The search covers 11 crystals that contain sulfur for a band gap of 1.23 eV ± 0.05 eV. Each candidate is calculated separately with HSE06@PBE in GPAW. Before the calculations, each structure was relaxed with PBE+D3(BJ). Mean atomic mass is already known for each candidate:

\begin{tabular}{lr}
\hline
candidate & mean atomic mass (u) \\
\hline
AlGa2In3Se4S2 (Cm) & 74.24 \\
AsPS3 (P2\_1/c) & 40.42 \\
ZrHfSe2S2 (Pm) & 81.96 \\
Zr2HfSe2S4 (Cm) & 71.90 \\
BiSbS3 (P2\_1/m) & 85.38 \\
GaInS2 (Pm) & 62.17 \\
Bi3SbTe3SeS2 (Cm) & 127.46 \\
Hf3Se5S (Cm) & 106.93 \\
CdSnS2 (R3m) & 73.81 \\
Mo2SeS3 (P2\_1/m) & 61.18 \\
Bi2Sb6Te6Se5S (Pm) & 117.05 \\
\hline
\end{tabular}

Earlier results for crystals that contain sulfur show that those with a higher mean atomic mass mostly have a smaller band gap. This guides the choice of the next candidate. Candidate one, AlGa2In3Se4S2, yields 1.53 eV. The result is above target. Next is BiSbS3, with a higher mean atomic mass of 85.38 u, giving 0.94 eV. Estimating linearly, the target corresponds to a mean atomic mass of about 79.90 u. ZrHfSe2S2, at 81.96 u, is run next and gives 1.26 eV. With this result inside the tolerance, this crystal is the answer. The search ends.